Which biaxial strain in the (0001) plane brings the density of GaCuO2 (R-3m) to a set value?

For GaCuO2 (R-3m), find the biaxial strain in the (0001) plane that gives a density of 6.0 g/cm³, to within 0.1 g/cm³. You compute each setting with PBEsol in VASP. Only the settings -1.2, 0, +1.2 and +2.4 % are available for runs.

The search begins at 0 %, which gives 6.3 g/cm³.

The current value is too high. From physics we know that stretching a crystal usually lowers its density, so +1.2 % is the sensible next choice. It yields 6.2 g/cm³.

The value moved toward the target but did not reach it. You continue to +2.4 % and get 6.0 g/cm³.

With this result the search is complete.